For Ti2Al2RhRu3 (P4/mmm), we want an in-plane stress of 8.564 GPa (within 0.900 GPa) and ask which biaxial strain in the (001) plane gives it. Calculations with PBEsol in GPAW were used to find out. The calculations could be done at -2, -1, +1 and +2 % only.

The run at -1 % comes out at -4.492 GPa. So far the value is too low. We know that more stretching needs more tensile stress, so the next step was +1 %, which gave 4.253 GPa. A linear estimate based on the last two runs gives about +2.0 %. We ran +2 %, as close to that as possible, and obtained 8.205 GPa. That lies within the tolerance of the target, so no more runs are needed.

The table that follows gives each of these runs in the order they were performed.

| strain (%) | in-plane stress (GPa) |
|---|---|
| -1 | -4.492 |
| 1 | 4.253 |
| 2 | 8.205 |